The aim was to identify the share of P replaced by N at which Al2AsP (P3m1) has a mean nearest-neighbour distance of 2.20 Å, within 0.02 Å. To this end, PBE calculations were carried out with VASP. Runs can be performed only at the settings 0, 33.3, 66.7 and 100 %, and no intermediate values are accessible.

At 66.7 %, a value of 2.14 Å was obtained.

The first result is below the target, so a second point at 33.3 % was calculated to find the direction of change. A value of 2.21 Å was obtained.

The target of 2.20 Å is thus met within the tolerance, and the search was concluded after two runs.

Interpolation between the runs places a value of exactly 2.20 Å at about 38.1 %.